The aim is to identify, among 11 films that contain scandium, one with an electron affinity of 1.86 eV (within 0.07 eV), calculating candidates one after another with HSEsol in VASP 6.6.1. The geometries used here come from an earlier relaxation with PBE.

Listed below is the band gap for each candidate, as known from earlier calculations.

| candidate | crystal structure | film | band gap (eV) |
|---|---|---|---|
| Sc2AlN3(10-10) | P-3m1 | 13.4 Å | 1.804 |
| YSc3In3Bi2N9(010) | – | 7 Å, Bi at the surface | 1.246 |
| Sc2GaN3(10-10) | P-3m1 | 10.9 Å | 1.951 |
| Li2ScBiS4(010) | C2/m | 9.5 Å | 1.812 |
| YScInN3(010) | – | 7 Å, Y at the surface | 2.244 |
| ScAlN2(110) | P4/mmm | 8.7 Å | 2.487 |
| Lu2Sc2BiSb2P(11-20) | – | 9 Å, P at the surface | 0.642 |
| ScInN2(11-20) | R-3m | 6.6 Å | 1.254 |
| ScN(001) | – | 9 Å, Sc at the surface | 1.006 |
| YScAlInN4(010) | Cm | 8.8 Å | 2.238 |
| ScAlGaN3(010) | Imm2 | 4.4 Å | 2.933 |

In earlier results for films that contain scandium, a larger band gap usually came with a smaller electron affinity. Candidates were selected with this in mind.

1. The first candidate is YSc3In3Bi2N9(010), with a calculated electron affinity of 2.91 eV.
2. As the value is above the target, YScInN3(010) is chosen next for its larger band gap of 2.244 eV, and it gives 2.31 eV.
3. The value lies above the target. The search therefore moves to ScAlN2(110), whose band gap of 2.487 eV is larger, and obtains 1.89 eV.

This matches 1.86 eV within the tolerance, and the search ends with this crystal.